This search looks for the pressure that brings the density of ZrNbGe2O8 (P-4m2) to 5.880 g/cm³ within 0.010 g/cm³. All runs use SevenNet-l3i5 in SevenNet. Runs are possible at 0, 1.5, 3, 4.5 and 6 GPa only, so the answer has to be one of these settings.

With the setting at 3 GPa, the first result is 5.829 g/cm³. So far the result is too low, and because pressure raises the density, the search moves to 6 GPa. There the calculation gives 5.944 g/cm³.

Linear estimation from the last two runs gives about 4.3 GPa. At 4.5 GPa, the closest setting available, the result is 5.887 g/cm³. This is within the tolerance, and the search ends after three runs.